At which biaxial strain in the (001) plane does the volume per atom of In2Pt (antifluorite) reach 21.932 Å³, within 0.030 Å³? Calculations with PBEsol in VASP 6.6.1 answer this. Calculations are available only at the following settings: -2, -1, 0, +1 and +2 %.

At 0 %, the result is 21.573 Å³. The value so far is too low. Since stretching a crystal usually gives it more volume, the next run moves to +2 %, which gives 21.939 Å³. That falls within the tolerance, which ends the search. It took two runs in total. Interpolating between the runs puts the exact value of 21.932 Å³ at about +1.96 %.